Target: a band gap of 3.59 eV (within 0.01 eV) for ZrSi2GeO8 (C2/m). The biaxial strain in the (001) plane is varied and each setting is calculated with r2SCAN in GPAW. Calculations are available only at 0, +0.8, +1.6 and +2.4 %.

The search begins at +0.8 % with a result of 3.64 eV. Since the result exceeds the target and a single run cannot show the direction, +2.4 % is tried next. The result is 3.53 eV. Drawing a straight line through the last two runs puts the target near +1.53 %. The closest available setting is +1.6 %, which gives 3.59 eV. This is within the tolerance of the target, and the search ends after three runs.